We ask at which biaxial strain in the (001) plane the minimum direct gap of Nb2O5 (C2/m) reaches 2.868 eV, within 0.020 eV, and answer this with calculations using LDA in SIESTA 5.4.2. Runs are available at -2, -1, 0, +1 and +2 % and at no other settings.

Starting at +1 %, we find 2.513 eV. The value lies below the target. One run alone does not reveal the direction, so we try 0 % next and obtain 2.625 eV. The two most recent runs define a straight line that meets the target at about -2.2 %. The run at -2 %, the nearest available setting, gives 2.856 eV. With this result inside the tolerance, the search concludes.

The table below lists every run described above, in the order in which it was made.

| strain (%) | minimum direct gap (eV) |
|---|---|
| 1 | 2.513 |
| 0 | 2.625 |
| -2 | 2.856 |